LaTa3O9 (C2/m): the strain along [001] under uniaxial stress is sought at which the uniaxial stress equals −1.2 GPa within 0.3 GPa. Runs use SevenNet-0 in SevenNet 0.13.0. Runs are available only at -1.6, -0.8, +0.8 and +1.6 %.

First run, at +1.6 %: 2.6 GPa. More stretching needs more tensile stress. With the value too high, the next run uses +0.8 % and gives 1.3 GPa. The last two runs, joined by a straight line, put the target near −0.74 %. The run at −0.8 %, the closest setting available, gives −1.3 GPa. This is within tolerance. The search ends.